## Tuning the mean nearest-neighbour distance of NiPdTe4 (P2/m) by biaxial strain in the (001) plane

The question is which biaxial strain in the (001) plane brings the mean nearest-neighbour distance of NiPdTe4 (P2/m) to 2.6101 Å, within 0.0010 Å. Each run uses vdW-DF-C09 in SIESTA. Only the settings -3, -1.5, 0, +1.5 and +3 % are available for runs.

A first calculation at 0 % yields 2.6162 Å. The value so far is too high. Since stretching a crystal usually moves its atoms apart, the next run uses -1.5 %, which gives 2.6101 Å. The result lies within tolerance, and the search is complete after two runs.